We seek the isotropic strain at which KF (rock salt) attains a pressure of 3.63 GPa, within 0.30 GPa, using PBEsol calculations in the unnamed code. Calculations are, however, available only at -3, -1.5, +2 and +2.5 %, so the answer must be drawn from these settings alone.

Starting at -1.5 %, one obtains 1.67 GPa. It is known that compressing the lattice raises the pressure. As the result obtained so far is too low, the search moves accordingly to -3 %, where the value is 3.79 GPa.

This agrees with the target of 3.63 GPa to within the tolerance, and the search ends after two runs. The runs, interpolated, suggest that 3.63 GPa itself corresponds to approximately -2.887 %.